**Searching films with (10-11) faces for a crystal with a chosen density of states near the Fermi level**

This search aims to find which of 13 films with (10-11) faces reaches a density of states near the Fermi level of 0.56 states/eV per atom, to within 0.05 states/eV per atom. The calculations use PBEsol in the unnamed plane-wave code, one crystal after another.

The table below gathers the mean nearest-neighbour distance of each candidate, taken from earlier calculations.

| candidate | crystal structure | film | mean nearest-neighbour distance (Å) |
|---|---|---|---|
| IrRu(10-11) | P-3m1 | 9.1 Å | 2.57 |
| Mo2O3(10-11) | – | 10 Å, O at the surface | 1.99 |
| ZrCo6Si6(10-11) | P6/mmm | 11.0 Å | 2.33 |
| Mo10S2O13(10-11) | – | 10 Å, S at the surface | 2.03 |
| TaVB4(10-11) | – | 8 Å, Ta at the surface | 1.88 |
| TiO(10-11) | P-62m | 9.5 Å | 1.96 |
| InAuSn(10-11) | R-3m | 8.0 Å | 2.74 |
| Fe4Sn3Pb(10-11) | – | 8 Å, Pb at the surface | 2.55 |
| Zr3O2(10-11) | – | 12 Å, Zr at the surface | 2.18 |
| Mn2Al3B10(10-11) | – | 10 Å, Mn at the surface | 1.89 |
| Ba2Sr7(10-11) | – | 10 Å, Sr at the surface | 4.00 |
| Ag2Pd7(10-11) | P-31m | 10.6 Å | 2.69 |
| Ag(10-11) | P6_3/mmc | 6.6 Å | 2.81 |

For films with (10-11) faces, previous calculations show that those with a larger mean nearest-neighbour distance usually also have a higher density of states near the Fermi level, and the search makes use of this trend.

The first candidate is Mo2O3(10-11), and its density of states near the Fermi level comes out at 0.36 states/eV per atom. The result falls short, which calls for a crystal with a larger mean nearest-neighbour distance. The choice falls on Zr3O2(10-11), at 2.18 Å, and the calculation gives 0.54 states/eV per atom. The result sits close enough to the target to settle the matter, and the search ends with this crystal after two runs.